This search looks for the biaxial strain in the (0001) plane that gives Ga2In2AsP3 (R3m) a volume per atom of 23.0 Å³ ± 0.1 Å³. The runs are made with PET-OMat-S+D3(BJ) in UPET 0.3.1. Runs are possible only at -3, -1.5, 0, +1.5 and +3 %.

The first run is at -3 % and gives 22.5 Å³.

So far the value is too low. It is known that stretching a crystal usually gives it more volume. This points to 0 % as the next setting. The result is 23.6 Å³.

Joined by a straight line, the last two runs reach the target at about -1.6 %. So the next run is at -1.5 %, the nearest setting available. It gives 23.0 Å³.

This is within the tolerance of the target. The search ends with three runs in total.